For LaAlO3 (cubic perovskite), the strain along [111] under uniaxial stress is varied until the mean nearest-neighbour distance reaches 2.0396 Å within 0.0010 Å, with each run calculated by PBE in SIESTA. At settings other than -4.5, -3, -1.5 and 0 %, no runs could be done.

Starting at -3 % gives a value of 2.0494 Å.

Up to this point the value was too high. It is known that stretching a crystal usually moves its atoms apart, so the search moved to -4.5 % and obtained 2.0403 Å.

This meets the target within the tolerance, which ended the search.